The exercise asked at which share of Ti replaced by Sc the lattice parameter c of Ti (hcp) reached 5.0034 Å, within 0.0300 Å. Calculations with PBEsol in VASP were used to answer it. Runs could be carried out only at 0, 12.5, 50, 87.5 and 100 %, so the search was restricted to these settings.

The search started with a run at 50 %, which gave 4.7547 Å.

The value was too low. Since one run could not tell us the direction, we tried 12.5 % next and obtained 4.6101 Å.

The direction had been wrong. A run at 87.5 %, on the other side, gave 4.9876 Å.

This was within the tolerance of the target, and the search ended after three runs.

The table below lists every run described above, in the order in which it was carried out.

```json
[
  {"share replaced (%)": 50, "c (Å)": 4.7547},
  {"share replaced (%)": 12.5, "c (Å)": 4.6101},
  {"share replaced (%)": 87.5, "c (Å)": 4.9876}
]
```